A target Debye temperature among crystals that contain gallium

We look for a crystal among 11 crystals that contain gallium whose Debye temperature is 411.14 K, to within 10.00 K. Each candidate is calculated in turn, using PET-OMAD-S in UPET.

The volume per atom of each candidate is known from earlier calculations. The values are listed below.

```
candidate           volume per atom (Å³)
Ga6Sb2AsP3 (P3m1)                 23.145
Ga4SbPN2 (I-42m)                  16.916
GaInS2 (Pmn2_1)                   21.351
AlGaBSb3 (Imm2)                   24.806
Al2GaIn2Sb4As (C2)                29.728
YAlGaN3 (C2/m)                    10.974
GaB2SbP2 (P3m1)                   16.339
Al2GaIn3As6 (P3m1)                25.506
AlGaIn2Sb4 (Cm)                   31.668
GaSb (R-3m)                       28.765
GaIn4BAs6 (Cm)                    24.507
```

Earlier results indicate a rule for crystals that contain gallium. Those with a larger volume per atom mostly show a lower Debye temperature. The search relies on this rule.

The first candidate is GaSb. Its Debye temperature comes out as 222.74 K.

The value is below the target. The next candidate needs a smaller volume per atom. GaB2SbP2 has 16.339 Å³ and gives 491.51 K.

A straight line through the last two results puts the target at a volume per atom of about 20.055 Å³. Of the crystals left, GaInS2 comes nearest with 21.351 Å³, and it gives 255.88 K.

From a linear estimate through the last two points, the target lies at a volume per atom of about 18.049 Å³. Ga4SbPN2, at 16.916 Å³, comes closest and returns 386.23 K.

The search ends here without a match. The results so far and the search rule place the wanted crystal at a volume per atom between 16.339 Å³ and 16.916 Å³. None of the untried candidates has a volume per atom in that range. The closest result was that of Ga4SbPN2, at 386.23 K.